Finding the share of Ti replaced by V at which TiC (rock salt) reached a chosen volume per atom

For TiC (rock salt), we looked for the share of Ti replaced by V at which the volume per atom was 9.71 Å³, give or take 0.08 Å³. We ran PBEsol in VASP at one setting after another. We restricted ourselves to 0, 33.3, 66.7 and 100 %, because no calculations could be carried out at any other setting.

As a starting point we chose 100 %. The result was 8.74 Å³. We had started at one end of the range, and the result there was already too low. Because no setting lay further out on that side, the search could only continue in the other direction. The next run used 66.7 % and returned 9.09 Å³. From the last two points, a straight line gave about 8 % for the target. The nearest available setting was 0 %. It gave 9.90 Å³. We knew the target lay somewhere between 0 % and 66.7 %. So we ran 33.3 %, between those two settings, and obtained 9.48 Å³. Neither 0 % nor 33.3 % gave a result within the tolerance, although the target of 9.71 Å³ fell between them, and no setting lay between these two. The best we could do was 0 %, at 9.90 Å³. Drawing a straight line between the two results, we estimated that the target would be reached at about 15 %.